Setting the mean nearest-neighbour distance of WMoSi4 (C2/m) by adjusting the shear strain between [001] and [010]

The question here is at which shear strain between [001] and [010] the mean nearest-neighbour distance of WMoSi4 (C2/m) reaches 2.597 Å, to within 0.002 Å. We answer it with PBE calculations in SIESTA. Only the settings 0, +1.5, +3 and +4.5 % are available for runs.

We start at +1.5 %, which gives 2.612 Å.
The value is too high, but one run alone does not tell us which way to move. A second run at 0 % gives 2.617 Å.
The result moved away from the target, so +3 %, in the opposite direction, is next. It yields 2.598 Å.
The result lies within the tolerance, which ends the search after three runs.